Which biaxial strain in the (001) plane gives YGa3 (Cu3Au type) the wanted density

Calculations with PBEsol in VASP determine at which biaxial strain in the (001) plane the density of YGa3 (Cu3Au type) reaches 6.714 g/cm³, to within 0.020 g/cm³. No setting other than -3, -2, -1 and 0 % can be run.

The search starts at -2 %, which gives 6.848 g/cm³.

So far the result is too high. Because stretching a crystal usually lowers its density, the search moves to 0 %. The result there is 6.653 g/cm³.

By a linear estimate the target lies at about -0.6 %. The run at -1 %, the nearest setting, gives 6.752 g/cm³.

No available setting reaches 6.714 g/cm³ within tolerance. The target lies between the results for -1 % and 0 %, and -1 % is the closer, at 6.752 g/cm³. A linear estimate places the target at about -0.6 %.